### Adjusting pressure to reach a target lattice parameter c for SnPbTeS (P4/mmm)

Which pressure gives SnPbTeS (P4/mmm) a lattice parameter c of 6.195 Å, within 0.009 Å? Each run is a PW91 calculation in Quantum ESPRESSO 7.5. Runs are limited to 0, 1, 2 and 3 GPa.

The first run, at 0 GPa, gives 6.219 Å.

The value so far is too high. Since pressure usually shortens the lattice parameters, the next setting is 1 GPa, which gives 6.176 Å.

No available setting is within the tolerance. Between the neighbouring settings 0 GPa and 1 GPa the result passes 6.195 Å, but neither value is near enough. 1 GPa is closer and gives 6.176 Å. Drawing a straight line between the two results gives about 0.6 GPa as the crossing point.